**Finding a crystal with a chosen maximum zone-centre phonon frequency without LO shift among crystals that contain lead**

Which of 11 crystals that contain lead had a maximum zone-centre phonon frequency without LO shift of 164.09 cm⁻¹, within 20.00 cm⁻¹? To find out, we calculated the maximum zone-centre phonon frequency without LO shift of one candidate at a time, using rev-vdW-DF2 in VASP.

The bulk modulus of each candidate was already known from earlier calculations. We listed these values in the table below.

```
candidate,bulk modulus (GPa)
CdPbBr4 (P2/m),17.31
SnPbI4 (R-3m),13.89
SnPbBr4 (R-3m),15.68
MgPbO2 (P4mm),32.60
MgPb2S3 (P-3m1),63.67
Ge7Pb (Amm2),52.03
HgPbS2 (R3m),39.19
PbSe (rock salt),49.74
PbTiO3 (P4mm),80.58
SnPbBr6 (P312),8.90
SnPbCl4 (R-3m),18.51
```

Among crystals that contain lead, a higher bulk modulus had mostly gone together with a higher maximum zone-centre phonon frequency without LO shift in earlier results. This pattern helped us decide which candidate to try. Our first calculation was for PbTiO3, which gave 643.52 cm⁻¹. Since the value was too high, the next candidate needed a lower bulk modulus. We took SnPbCl4 (18.51 GPa), which gave 196.54 cm⁻¹. A straight line through the last two results put the target at a bulk modulus of about 14.00 GPa. Of the candidates left, SnPbI4 came nearest (13.89 GPa), and it gave 140.65 cm⁻¹. From a linear estimate through the last two points, the target lay near a bulk modulus of 15.83 GPa. The nearest candidate left was SnPbBr4, with 15.68 GPa. Its result was 156.55 cm⁻¹. This crystal met the target of 164.09 cm⁻¹ within the tolerance, so we stopped.